This part searches for a value of the share of S replaced by Te that brings the density of AgCSN (R3m) to 3.054 g/cm³. Results within 0.030 g/cm³ count as a match. The method is r2SCAN, and the program is the unnamed code. Runs are possible only at the following settings: 0, 33.3, 66.7 and 100 %.

The first calculation is at 100 %. The result is 3.681 g/cm³. A value above the target at the end of the range leaves only one direction open. The run with 66.7 % comes next and gives 3.528 g/cm³. The value moved toward the target, but it did not reach it. So I went further, to 33.3 %. The result is 3.320 g/cm³. The result is closer to the target, but not close enough. I continued in the same direction to 0 %. There the result is 3.034 g/cm³. This result is within the tolerance of the target. The search ends here.